This search finds the strain along [010] under uniaxial stress for which the transverse strain of AlWO4 (Cmmm) equals 0.14 % within 0.03 %. Calculations: PET-OMAD-S, UPET 0.3.1. The search is limited to -1.5, -0.75, +0.75 and +1.5 %. Runs at other settings are not possible.

A first calculation at -1.5 % returns 0.28 %. The value so far is too high. Since a crystal that is stretched in one direction usually shrinks across it, the next setting is +0.75 %. It gives -0.13 %. A straight line through the last two points gives about -0.73 %. The nearest available setting is -0.75 %. It yields 0.14 %. That matches 0.14 % within the tolerance, and the search is done.